Tuning the density of KIr4O8 (I4/m) by strain along [001] under uniaxial stress

The target is a density of 9.52 g/cm³ for KIr4O8 (I4/m), with an accepted deviation of 0.01 g/cm³. The required strain along [001] under uniaxial stress is found from a series of PBE calculations in VASP 6.6.1. Runs are possible at the following settings only: -1, 0, +1 and +2 %.

Starting at −1 %, the first result is 9.55 g/cm³. So far the result is too high. It is known that stretching a crystal usually lowers its density. The search is therefore moved to +1 %, and 9.49 g/cm³ is obtained.

The last two runs are joined by a straight line, which meets the target at roughly 0.0 %. A run at 0 %, the nearest available setting, yields 9.52 g/cm³. The target is thereby met within the tolerance, so no further runs are made.